# The ionisation energy of films with (11-20) faces and the choice of a candidate

Among 13 films with (11-20) faces, one with an ionisation energy of 4.98 eV to within 0.08 eV is sought. Each candidate in turn is calculated with PBE in the unnamed plane-wave code. From earlier calculations, the band gaps of the candidates are as follows.

```
candidate	crystal structure	film	band gap (eV)
Al2InN3(11-20)	P3m1	4.9 Å	0.76
NaLaSeO(11-20)	R3m	16.0 Å	1.70
NaSnP(11-20)	P6_3mc	9.8 Å	0.24
AlInO3(11-20)	R3m	6.6 Å	1.57
Be3CdTe2S2(11-20)	R3m	7.8 Å	1.92
InCuO2(11-20)	R-3m	10.1 Å	0.21
MgZn3Se2S2(11-20)	P3m1	8.0 Å	2.33
CdSe(11-20)	NiAs type	10.2 Å	0.74
MgZn2O3(11-20)	P3m1	8.2 Å	1.66
In4SbAs3(11-20)	P3m1	11.1 Å	0.59
Cd3TeS2(11-20)	P-3m1	4.0 Å	2.01
SiGe3(11-20)	R3m	10.0 Å, H-capped	0.86
AlIn4Sb3N2(11-20)	R3m	4.1 Å	1.08
```

The choice of candidates rests on earlier results for films with (11-20) faces: in these, a larger band gap usually comes with a higher ionisation energy.

The search starts with SiGe3(11-20), which gives 4.45 eV.

To raise the value, a crystal with a larger band gap is needed. AlInO3(11-20), with 1.57 eV, gives 6.47 eV.

The last two results, joined by a straight line, point to a band gap of about 1.05 eV. The next candidate is AlIn4Sb3N2(11-20), whose band gap of 1.08 eV comes closest, and it gives 4.97 eV.

It is thus the crystal that was looked for.